Screening films with (110) faces for a target ionisation energy

Search among 11 films with (110) faces for an ionisation energy of 4.6 eV, tolerance 0.1 eV. Method: HSEsol in VASP, one candidate per run. The input structures had already been relaxed using r2SCAN. Earlier runs already give the band gap for all candidates. See the table.

```
candidate        crystal structure             film  band gap (eV)
SiGe(110)              zinc blende  7.9 Å, H-capped            1.8
AlAs(110)              zinc blende           10.0 Å            1.4
MgSiAs2(110)                 I-42d            8.4 Å            1.5
InCuSe2(110)                 I-42d            8.1 Å            1.5
Hf2InPt2Sb(110)              I-42d            4.5 Å            0.3
Ta2O5(110)                    C2/c            9.1 Å            4.4
HfSi2C3(110)                Cmc2_1            9.9 Å            1.4
GaCuS2(110)                  I-42d            7.5 Å            2.6
CdSiBi2(110)                 I-42d           11.5 Å            0.5
ZnSnSb2(110)                 I-42d            4.4 Å            1.0
CuI(110)               zinc blende           19.0 Å            2.7
```

Guide for the choice: among films with (110) faces, a larger band gap has mostly come with a higher ionisation energy in earlier results.

1. Start: InCuSe2(110), with an ionisation energy of 5.8 eV.
2. Too high. We choose Hf2InPt2Sb(110), with a smaller band gap of 0.3 eV. It gives 4.2 eV.
3. Linear estimate from the last two results: band gap near 0.6 eV. Closest remaining candidate: CdSiBi2(110), at 0.5 eV. Result: 4.6 eV.

This crystal fits the target 4.6 eV. The search ends here, after three runs.